# Search for a target density among crystals of four elements

This section searches 14 crystals of four elements for one whose density is 4.291 g/cm³, within 0.200 g/cm³. Each candidate is calculated separately with MACE-MPA-0 in MACE 0.3.16.

The following table gives the known mean atomic mass of every candidate.

```
candidate   structure  mean atomic mass (u)
HfTiNbN3         Imm2                  60.2
Mg2HfSn2O8       C2/m                  45.6
BaInAuAs2        P3m1                 119.8
TiNb2CN2       I4/mmm                  45.6
Ba2ZrSi2O8       P4bm                  42.3
Ta2Cr3CN4        P3m1                  58.6
Sc4ZnCdO8         R3m                  34.7
Ba2TiSnO6        Pmm2                  53.7
CoPt3SiGe3         Pm                 111.3
Cd2AgAuSb2        R3m                 128.9
AlWMoC           P3m1                  79.7
PtSiSnC          P3m1                  88.5
ZrHfTi4N6        C2/m                  45.4
KTi2BiO6       P4/mmm                  44.0
```

The choice was guided by a trend found in earlier results for crystals of four elements: where the mean atomic mass is higher, the density is mostly higher as well. The first calculation, for Mg2HfSn2O8, yields a density of 5.817 g/cm³. This result is too high, so a crystal with a lower mean atomic mass is taken next: Sc4ZnCdO8, with 34.7 u. It gives 4.385 g/cm³. Its value lies within the tolerance, and it is thus the crystal sought.